For SnTe (rock salt), the question is which biaxial strain in the plane normal to [001] brings the pressure to 4.6 GPa, within 0.3 GPa. This is answered by calculations with r2SCAN in the unnamed code. Runs are limited to -4.18, -2.2, -0.9, +0.51 and +3.11 %, and no intermediate settings are available.

Starting at -0.9 %, we obtain 0.8 GPa. Physically, stretching a crystal lowers the pressure in it. As the value so far is too low, the next run was made with -2.2 %, which yields 2.2 GPa. A straight line through the last two runs reaches the target at about -4.4 %. The nearest available setting is -4.18 %, which gives 4.7 GPa. The result is within the tolerance of the target value, so no further runs are needed.